This search looked for a crystal among 11 crystals that contain nickel whose volume per atom came to 17.5 Å³ within 0.2 Å³, calculating each candidate in turn with PET-OMat-S in UPET 0.3.1. The table below gave the known mean atomic mass of each candidate.

| candidate | structure | mean atomic mass (u) |
|---|---|---|
| NiPtAs4 | P2_1/c | 92.24 |
| NiAg2 | Immm | 91.48 |
| NiCu | CsCl type | 61.12 |
| Fe4Co3Ni | I4/mmm | 57.36 |
| Ni2Ir3Si10 | I4/mmm | 64.99 |
| TiNb2NiCu6 | P4mm | 67.36 |
| Co2NiAuSn4 | P2/m | 106.05 |
| Al4Ni4CuIr | Cm | 59.85 |
| CoNi2Mo2Si4 | P3m1 | 53.40 |
| Mn3Ni3AsP2 | P-6 | 53.08 |
| CoNiRhRu | Pc | 80.40 |

Among crystals that contain nickel, a higher mean atomic mass had mostly gone with a larger volume per atom in earlier results, and the candidates were chosen accordingly.

Fe4Co3Ni was calculated first and gave 11.5 Å³. This was too low, so a crystal with a higher mean atomic mass came next: Co2NiAuSn4, with 106.05 u. It gave 18.7 Å³. A linear estimate from the last two results placed the target near a mean atomic mass of 97.94 u. The closest remaining candidate was NiPtAs4, at 92.24 u, which gave 17.4 Å³. This crystal was the one sought, and no further candidates were examined.